Matching a wanted electron affinity among films that contain aluminium

The task is to find, among 12 films that contain aluminium, a crystal whose electron affinity is 4.712 eV to within 0.080 eV. Each candidate is calculated in turn with PBEsol, using VASP.

The table below lists the mean nearest-neighbour distance of every candidate, taken from earlier calculations.

```
candidate,crystal structure,film,mean nearest-neighbour distance (Å)
GaAlN2(100),Pmn2_1,4.7 Å,1.840
Sc5Al3B2N10(11-20),–,"8 Å, B at the surface",1.867
AlInCdO4(11-20),R3m,6.6 Å,1.963
Al2GaSb3(010),Imm2,13.0 Å,2.659
InAlN2(010),–,"12 Å, In at the surface",1.940
AlB2N3(110),–,"8 Å, Al at the surface",1.597
AlSiP3(001),Pnma,12.1 Å,2.245
Al3Ga2As3P2(11-20),R3m,5.9 Å,2.393
Li4TaAlO6(010),Amm2,15.5 Å,1.863
Al2GaN3(100),Cmc2_1,4.7 Å,1.833
AlP(110),zinc blende,15.5 Å,2.350
AlAs(110),–,"14 Å, As at the surface",2.446
```

We can guide the search with a trend seen in earlier results for films that contain aluminium: where the mean nearest-neighbour distance is larger, the electron affinity is mostly larger as well.

Our first choice is AlB2N3(110). Its electron affinity is 2.758 eV.

Because the value is below the target, we look for a larger mean nearest-neighbour distance and take AlSiP3(001) (2.245 Å). Its result is 4.693 eV.

The search among the crystals is complete, since this one meets the target of 4.712 eV.